The strain along [11-20] under uniaxial stress required for Hf3Nb2SiN6 (P-3m1) to have a mean nearest-neighbour distance of 2.1532 Å, within a tolerance of 0.0004 Å, is found through a series of PET-OMat-S calculations in UPET 0.3.1. Calculations are available only at the settings 0, +0.5, +1 and +1.5 %.

The first run, at 0 %, gives 2.1564 Å. The value from the first run, made at the end of the available range, is too high. The search accordingly moves to the settings that remain on one side, beginning with +0.5 %, which gives 2.1530 Å. This satisfies the tolerance, which concludes the search. An interpolation between the runs gives about +0.471 % for a value of precisely 2.1532 Å.